For AlCuSe2 (I-42d), we search for the biaxial strain in the (001) plane that gives a mean nearest-neighbour distance of 2.402 Å within 0.002 Å, calculating each setting with PET-OMAD-S in UPET. Keep in mind that calculations are available only at -1.5, 0, +1.5 and +3 %, so the answer has to be one of these settings.

The first run, at 0 %, gives 2.396 Å. So far the result is too low. Recall that stretching a crystal usually moves its atoms apart. Following that, we try +3 % next and obtain 2.417 Å.

A straight line through the last two runs reaches the target at about +0.9 %. The nearest available setting is +1.5 %, which gives 2.406 Å. There is no setting that works. The target of 2.402 Å falls between the results of the neighbouring settings 0 % and +1.5 %, and neither result is close enough. We take +1.5 %, the closer of the two, which gives 2.406 Å. Connecting the two results with a straight line, the target is reached at about +0.9 %.